The search here runs through 12 crystals of space group Cm that contain arsenic, looking for an effective hole mass of 0.08 mₑ within 0.01 mₑ. Each candidate is calculated in turn with LDA, using SIESTA. The table below lists the band gap of each candidate, taken from earlier calculations.

| candidate | band gap (eV) |
|---|---|
| Al3InSbAs3 | 0.7 |
| Al4SbAsP2 | 0.7 |
| Al2In3BAs6 | 0.3 |
| AlGa4Sb2AsP2 | 0.5 |
| Al2Ga2InAs5 | 0.8 |
| Al3GaSb3As | 0.5 |
| Al4As3P | 1.6 |
| Ga2AsP | 1.2 |
| Ga4In2As3P3 | 0.5 |
| AlIn2AsP2 | 1.0 |
| Ga4In2AsP5 | 0.9 |
| AlGa5As2P4 | 1.3 |

Among crystals of space group Cm that contain arsenic, a larger band gap has mostly gone together with a larger effective hole mass in earlier results, and that pattern guides the search.

1. A calculation for Ga2AsP opens the search and yields 0.16 mₑ.
2. Since the value is above the target, Al2Ga2InAs5 follows, its band gap of 0.8 eV being smaller. It returns 0.13 mₑ.
3. Above the target, then. Next in line is AlGa4Sb2AsP2, chosen for its smaller band gap of 0.5 eV, and it gives 0.13 mₑ.
4. Too high, then. Next is Al2In3BAs6, whose band gap of 0.3 eV is smaller, and it yields 0.08 mₑ.

This crystal fits, and the search ends here.